Goal: which of 10 crystals of two elements has a maximum zone-centre phonon frequency without LO shift of 320.67 cm⁻¹, within 20.00 cm⁻¹? Maximum zone-centre phonon frequency without LO shift calculated one candidate at a time, with PBEsol in the unnamed plane-wave code.

Below is the mean nearest-neighbour distance for every candidate, taken from earlier calculations.

```
candidate         mean nearest-neighbour distance (Å)
RuSe2 (rutile)                                  2.424
Rh7Sn (Fm-3m)                                   2.714
Ti3Al (P6_3/mmc)                                2.797
Sn5C3 (P-43m)                                   2.320
MgF2 (rutile)                                   1.990
Hf2N (CdI2 type)                                2.240
In3Sn (C2/m)                                    3.252
PbTe (rock salt)                                3.221
WO3 (P-42_1m)                                   1.794
InS (I4/mcm)                                    2.686
```

Earlier results on crystals of two elements: as the mean nearest-neighbour distance rises, the maximum zone-centre phonon frequency without LO shift mostly falls. A larger mean nearest-neighbour distance usually means a lower maximum zone-centre phonon frequency without LO shift. This guides which candidate to try.

1. First calculation, Rh7Sn: 258.43 cm⁻¹.
2. Under target, so smaller mean nearest-neighbour distance next. Candidate InS, mean nearest-neighbour distance 2.686 Å. Result: 332.12 cm⁻¹.

InS meets the target with 332.12 cm⁻¹. Done after two runs.